Using PBEsol in the unnamed code, we calculate the ionisation energy of 13 films that contain cadmium one by one until a value of 5.840 eV, within 0.030 eV, is found.

We begin from the mean nearest-neighbour distance of the candidates, taken from earlier calculations and given in the table that follows.

```
candidate          crystal structure    film  mean nearest-neighbour distance (Å)
CdO(001)                    P4_2/mnm   5.4 Å                               2.1341
MgZn2Cd3O6(10-10)               P31m  15.2 Å                               1.9941
Cd3Hg2SeS4(100)                I-4m2   6.3 Å                               2.4930
ZnBe2CdTe3Se(010)                 Cm   8.2 Å                               2.3715
HgCdTe2(11-20)                  P3m1   4.6 Å                               2.7275
ZnCdTe2(010)                      Cm   6.6 Å                               2.6408
Mg2ZnCdSe4(100)                I-42m  14.8 Å                               2.4574
InCdAgSe3(010)                    Cm   6.4 Å                               2.5562
InCdSbS(11-20)                   R3m  11.0 Å                               2.5822
HfCdO3(11-20)                    R3c  11.0 Å                               2.0476
Mg3Cd2O5(010)                   Immm   6.7 Å                               2.1515
ZnCd2Te3(100)                   Imm2   8.9 Å                               2.6575
ZnCdO2(11-20)                   P3m1   5.1 Å                               1.9505
```

Earlier results for films that contain cadmium show that those with a larger mean nearest-neighbour distance mostly have a lower ionisation energy. We use this to guide the choice among the candidates.

The first candidate is ZnCdTe2(010). Its ionisation energy is 5.225 eV.

Since the value is too low, we choose Mg3Cd2O5(010), which has a smaller mean nearest-neighbour distance of 2.1515 Å. The calculation yields 5.129 eV.

With Mg3Cd2O5(010) the value moves away from the target, which shows that the mean nearest-neighbour distance is not the only factor. We carry on with the search. To raise the value, the next candidate is ZnCdO2(11-20), with a smaller mean nearest-neighbour distance, namely 1.9505 Å. Its result is 5.824 eV.

This is close enough to the target of 5.840 eV, so this is the crystal we set out to find.